I searched for the share of Na replaced by Ag that gave Na2Se (antifluorite) a volume per atom of 26.137 Å³ within 0.300 Å³, calculating each setting with PBEsol in SIESTA. I was limited to runs at 0, 37.5, 62.5 and 100 %, so no intermediate settings were tried.

At 62.5 %, the first result was 21.843 Å³. The result fell short of the target, and I did not yet know which way to go, so I ran 0 % next to find out. It gave 26.129 Å³. The result was within the tolerance, which ended the search after two runs.